Matching a wanted mean nearest-neighbour distance within crystals that contain tantalum

Target: a mean nearest-neighbour distance of 2.782 Å within 0.030 Å, among 11 crystals that contain tantalum. Each candidate is calculated in turn with AM05 in VASP.

Each candidate's mean atomic mass is known beforehand and listed below.

| candidate | structure | mean atomic mass (u) |
|---|---|---|
| Ta2SiGe | Immm | 115.7 |
| TaCrCN | R3m | 64.7 |
| Li7TaO6 | R3 | 23.3 |
| Ba2ZrTaO6 | P4/mmm | 64.3 |
| Ta3NbC4 | I4/mmm | 85.5 |
| TaSiC2 | R3m | 58.3 |
| TiTaO4 | P-42_1m | 48.8 |
| TaTe2 | Pa-3 | 145.4 |
| TiTaPb2O6 | P4/mmm | 73.9 |
| TaRuCN | R3m | 77.0 |
| TaVCN | R3m | 64.5 |

Earlier results for crystals that contain tantalum show that a higher mean atomic mass mostly goes with a larger mean nearest-neighbour distance. This guides the choice among the candidates.

TiTaPb2O6 comes first and gives 2.130 Å. Too low. Next is Ta2SiGe, whose mean atomic mass is higher at 115.7 u, giving 2.582 Å. A linear estimate from the last two results places the target near a mean atomic mass of 134.2 u. The closest remaining candidate is TaTe2, at 145.4 u, giving 2.784 Å. TaTe2 meets the target of 2.782 Å with 2.784 Å, after three runs.